Goal for ScPO4 (I4_1/amd): find the biaxial strain in the (001) plane that gives a mean nearest-neighbour distance of 1.655 Å, to within 0.001 Å. Runs are done in MACE 0.3.16 at the MACE-MPA-0 level. We can set up runs at -1, 0, +1 and +2 % and at no other setting.

The first setting tried is 0 %, which gives 1.661 Å.

Stretching a crystal usually moves its atoms apart. With the value too high, that points to -1 % as the next setting. Result: 1.655 Å. Target reached, and the search ends after two runs.